### Adjusting the strain along [1-100] under uniaxial stress to reach a wanted volume per atom in SiC (R3m)

Our target is a volume per atom of 10.18 Å³ for SiC (R3m), with a tolerance of 0.01 Å³. The quantity to vary is the strain along [1-100] under uniaxial stress. Calculations are done with PET-MAD-S 1.6+D3(BJ) in UPET. The calculations are limited to the settings -1, -0.5, 0, +0.5 and +1 %.

Start with a run at 0 %. This gives 10.24 Å³. Physics helps here: stretching a crystal usually gives it more volume. The current value is too high. So we move to -0.5 %. Its result is 10.21 Å³. From the last two points, a straight line predicts the target at roughly -1.00 %. We choose -1 %, which is closest. The result is 10.17 Å³. The tolerance is met. The search took three runs.